# Looking through films that contain zinc for the right surface energy

We have 10 films that contain zinc and want one whose surface energy is 0.33 J/m², give or take 0.01 J/m². The surface energy is calculated with UPET at the PET-MAD-S 1.6+D3(BJ) level, one crystal at a time. The table below lists the mean nearest-neighbour distance of each candidate, taken from earlier calculations.

```
candidate,crystal structure,film,mean nearest-neighbour distance (Å)
Zn4TeSeS2(010),Cm,6.1 Å,2.33
Zn3Cd2S5(11-20),R3m,7.8 Å,2.32
MgZn4SeS4(11-20),R3m,5.9 Å,2.30
ZnCd2Te3(010),Imm2,20.2 Å,2.69
Zn2BeHg2Te5(11-20),R3m,8.8 Å,2.60
ZnSe(11-20),wurtzite,8.1 Å,2.39
Zn5Te3Se2(11-20),R3m,6.3 Å,2.49
Zn3SeS2(010),Imm2,11.6 Å,2.30
ZnGeN2(010),Pna2_1,6.5 Å,1.84
CdZnS2(11-20),R3m,9.9 Å,2.34
```

Among films that contain zinc, a larger mean nearest-neighbour distance has mostly gone with a lower surface energy in earlier results, and this helps us decide what to try next.

We start with Zn3Cd2S5(11-20), whose surface energy comes out as 0.56 J/m². That is too high, so we pick a crystal with a larger mean nearest-neighbour distance: ZnSe(11-20), whose mean nearest-neighbour distance is 2.39 Å. It gives 0.54 J/m². We are above the target, so we go to Zn5Te3Se2(11-20), whose mean nearest-neighbour distance is larger at 2.49 Å. This gives 0.51 J/m². Too high. Following the rule of thumb, we move to a larger mean nearest-neighbour distance and try Zn2BeHg2Te5(11-20) (2.60 Å), which gives 0.33 J/m². The result is near enough to 0.33 J/m², and this crystal is the one we wanted.